At what strain along [0001] under uniaxial stress does the product of resistivity and mean free path of MgB2 (P6/mmm) reach 9.065 ×10⁻¹⁶ Ω m², within 0.004 ×10⁻¹⁶ Ω m²? To be settled by PBE calculations in VASP. Only -1.6, -0.8, 0, +0.8 and +1.6 % can be run, and nothing else is available.

Starting at 0 % gives 9.109 ×10⁻¹⁶ Ω m².

The value is too high, but a single run gives no direction. Tried +1.6 % next and got 9.211 ×10⁻¹⁶ Ω m².

Drawing a straight line through the last two points puts the target near -0.69 %. The closest setting on offer is -0.8 %. Result: 9.075 ×10⁻¹⁶ Ω m².

Moving on in the same direction to -1.6 %, since the last step fell short, gives 9.066 ×10⁻¹⁶ Ω m².

This is close enough to 9.065 ×10⁻¹⁶ Ω m², so the search ends here, after four runs.